Using PBEsol in VASP, runs at several settings of the biaxial strain in the (111) plane are made until the density of AlSb (zinc blende) lies within 0.010 g/cm³ of 4.090 g/cm³. The available settings are limited to -2, -1, 0, +1 and +2 %.

The search begins at 0 %, with a result of 4.210 g/cm³. The value so far is too high. Since stretching a crystal usually lowers its density, the next setting is +2 %, which gives 4.091 g/cm³. The target value 4.090 g/cm³ is reached within the tolerance, which ends the search.